Which of 13 crystals of three elements has a maximum zone-centre phonon frequency without LO shift of 386 cm⁻¹, within 10 cm⁻¹? We calculate the maximum zone-centre phonon frequency without LO shift with PET-OMAD-S in UPET, one candidate after another.

For each candidate, the volume per atom is already known from earlier calculations:

| candidate | volume per atom (Å³) |
|---|---|
| Pt2SiGe (P2_1/c) | 15.52 |
| Ga3In2N5 (R3m) | 13.00 |
| GaAl3As4 (Pm) | 22.86 |
| MgAlSi (P4/nmm) | 17.77 |
| ScIn2N3 (P-3m1) | 12.09 |
| WPbO4 (I4_1/a) | 14.85 |
| Mg5Se2S3 (I-4m2) | 23.92 |
| Nb2BAs (P6_3/mmc) | 14.61 |
| Hf2TaC3 (Immm) | 11.73 |
| V4Ge5Sn (I-4) | 17.58 |
| InAlSb2 (R3m) | 31.75 |
| Sr6GaP5 (P6_3/mcm) | 30.97 |
| NbWSi4 (Cmme) | 13.88 |

Earlier results establish a rule that holds for crystals of three elements: as the volume per atom rises, the maximum zone-centre phonon frequency without LO shift mostly falls. This rule steers the search.

The search starts at Nb2BAs, whose maximum zone-centre phonon frequency without LO shift is 611 cm⁻¹. This is too high, so we turn to a crystal with a larger volume per atom: GaAl3As4, with 22.86 Å³, which gives 354 cm⁻¹. Since the result is too low, the next candidate has a smaller volume per atom. We choose V4Ge5Sn (17.58 Å³) and obtain 319 cm⁻¹. The result for V4Ge5Sn goes against the rule of thumb and away from the target, showing that the volume per atom does not settle the question alone. We continue with WPbO4, whose volume per atom is smaller at 14.85 Å³, because the last result is too low. This yields 887 cm⁻¹. The value exceeds the target, so we move to Pt2SiGe, whose volume per atom of 15.52 Å³ is larger. It gives 385 cm⁻¹. With this value within the tolerance, the search has found its crystal after five runs.